Calculations with GLLB-SC in GPAW 26.7.0 are used to find out at which biaxial strain in its plane the band gap of As4Se3S3 (single layer) equals 1.557 eV, to within 0.010 eV. The crystal structures used here were relaxed beforehand with PBE. Runs are available only at the following settings: -1, 0, +1 and +2 %.

A first run is made at -1 %. It gives 1.714 eV. With the first run at the edge of the available settings already too high, the search can only continue in one direction. It proceeds to 0 %, where the result is 1.640 eV. A linear estimate from the last two results places the target near +1.1 %. The next run is therefore at +1 %, the closest setting available, and it gives 1.552 eV. The run at +1 % gives 1.552 eV, which meets the target of 1.557 eV. The search took three runs.

The table below lists every run described above, in the order in which it was made.

```
strain (%)  band gap (eV)
-1                  1.714
0                   1.640
1                   1.552
```